Which pressure gives SnC (zinc blende) a minimum direct gap of 1.67 eV, within 0.03 eV? Each run is an HSE06 calculation in VASP. Before the calculations, each structure was relaxed using PBE. Runs are limited to 0, 4, 8 and 12 GPa.

The first run, at 0 GPa, gives 1.45 eV. The first run used a setting at one end of the available range, and its value came out too low. Only settings on one side remain, so the next run uses 8 GPa. It gives 1.83 eV. A straight line through the last two runs reaches the target at about 4.6 GPa. Nearest available setting: 4 GPa, giving 1.65 eV. That is near enough to 1.67 eV, so the search ends after three runs.